The question is at which share of Ti replaced by Hf the lattice parameter b of Ba2SrTi3O9 (Cmmm) reaches 16.96 Å, within 0.04 Å. We answer it with PBEsol+U calculations in SIESTA. Any run has to use one of 0, 33.3, 66.7 and 100 %. Settings in between are not available.

The first calculation is at 0 %, and it gives 16.85 Å. The first run used a setting at the end of the range. Its result was too low. Only settings on one side remain. The next run uses 33.3 %. It gives 17.06 Å. 0 % and 33.3 % are neighbouring settings, and the target of 16.96 Å lies between their results. Neither result is within the tolerance, though. The closer one is 33.3 %, at 17.06 Å. A straight line between the two results reaches 16.96 Å at about 17 %.